The aim was to find, among 10 crystals that contain cadmium, one whose mean nearest-neighbour distance is 2.3548 Å to within 0.0200 Å, calculating candidates one after another with PET-OMat-S+D3(BJ) in UPET.

The mean atomic mass, already known for every candidate, is listed below.

```
candidate              mean atomic mass (u)
ZnCdBrN (R3m)                          67.9
CdSnS2 (R3m)                           73.8
ZnCdO2 (Cm)                            52.4
Cd2SeS (Pmc2_1)                        84.0
Zn3CdS4 (P-4m2)                        54.6
Cd3HgTe2SeS (Cm)                      113.0
CdSnS3 (R-3)                           65.5
CdSiN2 (R3m)                           42.1
MgCd5SeS5 (Cm)                         68.8
ZnBe5Cd3Hg3S12 (P31m)                  59.8
```

For crystals that contain cadmium, earlier results show a larger mean nearest-neighbour distance mostly where the mean atomic mass is higher, so this trend guides the search. A first calculation for MgCd5SeS5 yields a mean nearest-neighbour distance of 2.5164 Å. Too high, so a lower mean atomic mass was needed next. Zn3CdS4, with a mean atomic mass of 54.6 u, yields 2.3600 Å. This is within the tolerance, so the crystal sought has been found after two runs.